### Searching crystals of space group P6_3/mmc for a given density

Among 10 crystals of space group P6_3/mmc, we look for one with a density of 10.8 g/cm³ ± 0.2 g/cm³. Candidates are calculated one by one with r2SCAN in GPAW 26.7.0. Already known for every candidate is its mean atomic mass:

```
candidate  mean atomic mass (u)
SiO2                       20.0
NaBeAs                     35.6
Ti2InN                     56.1
SrMg3                      40.1
CaCuP                      44.9
CdAuSn                    142.7
TiMoN2                     43.0
NaBeSb                     51.3
YMgAg                      73.7
RuGe                       86.8
```

Since earlier results for crystals of space group P6_3/mmc mostly pair a higher mean atomic mass with a higher density, the search is guided by the mean atomic mass.

For CaCuP, the first candidate, the density is 4.0 g/cm³. The result is below the target. A higher mean atomic mass is needed, so CdAuSn (142.7 u) comes next and gives 10.8 g/cm³. With this result the target 10.8 g/cm³ is met, and this crystal is the answer.